## Protocol: finding a chosen formation energy within a set of crystals of three elements

Which of 16 crystals of three elements has a formation energy of -2.016 eV/atom, within 0.090 eV/atom? The formation energy is calculated for one candidate at a time with PBE in VASP. The following table lists the candidates with their mean atomic mass, which is known beforehand.

```
candidate	mean atomic mass (u)
Fe2PtB3 (Cmcm)	56.5
ZrNbP (Pnma)	71.7
Co2NiCu (R-3m)	60.0
GaAlP2 (P-4m2)	39.7
Co2Cu2Ag (R-3m)	70.6
Li4AgF5 (I4/mmm)	23.1
Os2BSb (P2_1)	128.3
SmGa3Au (I-4m2)	111.3
LiY6Sc (P-6m2)	73.2
Cu2AgSn (P4/mmm)	88.4
WSeO6 (P4mm)	44.9
MgZnO2 (R-3m)	30.4
AgAuBi2 (Immm)	180.7
SiGeO4 (I4_1md)	27.5
Zr3CN2 (I4/mmm)	52.3
TbIn2Ni9 (P4/mbm)	76.4
```

Earlier results for crystals of three elements show that those with a higher mean atomic mass mostly have a higher formation energy. This guides the choice of the next candidate.

1. The first run is for Co2NiCu and gives 0.071 eV/atom.
2. The value is too high, so the search turns to a lower mean atomic mass: Li4AgF5, at 23.1 u, gives -2.446 eV/atom.
3. From the last two points, a straight line suggests a mean atomic mass of about 29.4 u. Among those left, MgZnO2 is closest at 30.4 u. Its result is -2.011 eV/atom.

The result matches the target of -2.016 eV/atom within the tolerance, and this crystal is the one sought. The search ends after three runs.